Screening crystals that contain germanium by longitudinal speed of sound

Among 12 crystals that contain germanium, we look for one with a longitudinal speed of sound of 8.1 km/s, to within 0.1 km/s. Candidates are calculated one after another with PET-MAD-S 1.6+D3(BJ) in UPET.

The following table lists the volume per atom of each candidate, known from earlier calculations.

<table>
<tr><th>candidate</th><th>structure</th><th>volume per atom (Å³)</th></tr>
<tr><td>Zn3Si2GeN6</td><td>P31m</td><td>10.66</td></tr>
<tr><td>Ti2PdPtSiGe</td><td>P-4m2</td><td>16.79</td></tr>
<tr><td>GeC</td><td>P6_3mc</td><td>11.80</td></tr>
<tr><td>Ti2PdPtSiGe</td><td>Pmm2</td><td>16.78</td></tr>
<tr><td>ZnGeN2</td><td>R3m</td><td>11.39</td></tr>
<tr><td>ZnCdGeS4</td><td>Imma</td><td>19.87</td></tr>
<tr><td>SiGeSn2O8</td><td>Cmmm</td><td>10.20</td></tr>
<tr><td>GeSn2N4</td><td>P2_1/m</td><td>15.13</td></tr>
<tr><td>Zr2Zn4SiGeN8</td><td>P1</td><td>11.99</td></tr>
<tr><td>Ti2Pt2SiGe</td><td>P-4m2</td><td>16.92</td></tr>
<tr><td>Si4GeC5</td><td>I-4m2</td><td>10.55</td></tr>
<tr><td>Ge2SnN4</td><td>P2_1/m</td><td>13.63</td></tr>
</table>

Earlier results for crystals that contain germanium show that those with a larger volume per atom mostly have a lower longitudinal speed of sound. This guides the choice of the next candidate.

1. For Zn3Si2GeN6, the first candidate, the calculated longitudinal speed of sound is 7.7 km/s.
2. Too low. Next is a crystal with a smaller volume per atom, namely SiGeSn2O8 (10.20 Å³), which gives 8.1 km/s.

The result is within the tolerance, so this is the crystal that was looked for.